**Lattice parameter b of TiSi2GeO8 (P-1) as a function of pressure**

At which pressure does TiSi2GeO8 (P-1) reach a lattice parameter b of 5.1446 Å, within 0.0060 Å? Runs with PBEsol in CP2K 2026.2 answer this. Only 0, 4, 8, 12 and 16 GPa are open for calculation.

Starting at 0 GPa: 5.1770 Å. As pressure usually shortens the lattice parameters, a value that is too high calls for a step toward 8 GPa. That run gives 5.1154 Å. Drawing a line through the last two results gives about 4.2 GPa. At 4 GPa the result is 5.1460 Å. This result is close enough to 5.1446 Å, and the search ends.